Finding the thickness of a film with (11-20) faces that gives TiW2CN2 (P-6m2) a target density of states near the Fermi level

Target: a density of states near the Fermi level of 0.50 states/eV per atom for TiW2CN2 (P-6m2), within 0.01 states/eV per atom. The setting varied is thickness of a film with (11-20) faces, and each run is carried out with r2SCAN in the unnamed code. Runs are possible at 4.3, 5.7, 7.2 and 8.6 Å and at no other setting.

The first run, at 7.2 Å, gives 0.52 states/eV per atom. The value is above the target. With only one point, the direction is not yet known, so the next run is at 5.7 Å, giving 0.64 states/eV per atom. The change was in the wrong direction, so we turn back and run at 8.6 Å, which yields 0.50 states/eV per atom. That is within the tolerance of the target value, and no further runs are needed.